Question: at which strain along [001] under uniaxial stress does the band gap of HfTiO4 (I4_1md) reach 4.016 eV, within 0.006 eV? The answer is obtained from DD-PBE0+SOC calculations in the unnamed code. All structures had been relaxed with HSE06 before these calculations. Calculations are available only at 0, +1.2, +2.4 and +3.6 %.

The search begins at 0 % with a result of 4.109 eV. Run 1 was placed at a boundary setting and returned a value above the target. All remaining candidates lie on one side of it. The next run, at +1.2 %, returned 4.052 eV. The straight line through the previous two results meets the target at roughly +2.0 %, so the next run is at +2.4 %, the closest setting available. It gives 4.013 eV. The deviation from the target 4.016 eV is within the tolerance, so the search stops here.